Searching crystals that contain tantalum for a target Debye temperature

In this example we had 12 crystals that contain tantalum and wanted to find one with a Debye temperature of 192.6 K, within 10.0 K. We calculated the Debye temperature with PET-MAD-S 1.6 in UPET 0.3.1, one candidate at a time.

The volume per atom of each candidate was already known from earlier calculations. We listed these values in the table below.

| candidate | volume per atom (Å³) |
|---|---|
| Ta3NbAs2P2 (Cm) | 16.6 |
| HfTiTa2N4 (Pmm2) | 10.5 |
| TaVN (P3m1) | 11.9 |
| Ta2NbN3 (P-6) | 11.5 |
| TaVRu2 (P4/mmm) | 14.6 |
| TaIr3 (Cu3Au type) | 14.9 |
| TaP (P-62m) | 18.0 |
| TaSi4Ge4C (Cm) | 19.3 |
| TaNbRuC (P-6m2) | 13.8 |
| Ta2S5 (Pbam) | 26.6 |
| TaNb5N6 (Cm) | 10.9 |
| Ta6CN2 (P312) | 13.5 |

Among crystals that contain tantalum, a larger volume per atom had mostly gone together with a lower Debye temperature in earlier results. This pattern helped us decide which candidate to try.

We started with TaVN. Its Debye temperature was 407.4 K.

This was too high, so next we chose a crystal with a larger volume per atom: TaSi4Ge4C, whose volume per atom is 19.3 Å³. It gave 334.8 K.

Since the value was too high, the next candidate needed a larger volume per atom. We took Ta2S5 (26.6 Å³), which gave 185.8 K.

This crystal met the target of 192.6 K within the tolerance, so we stopped.